For ZnS (wurtzite), we want a width of the top valence band of 2.9 eV (within 0.1 eV) and ask which pressure gives it. Calculations with LDA in the unnamed plane-wave code were used to find out. Our choice was restricted to the settings we could actually run, which were -1, 0, 15 and 22.5 GPa.

We started at 22.5 GPa and got 3.1 eV. The value from the first run, at the extreme setting, was too high. With only one direction left to go, we moved on to 15 GPa. This run gave 2.9 eV. That is within the tolerance, so the search stops here.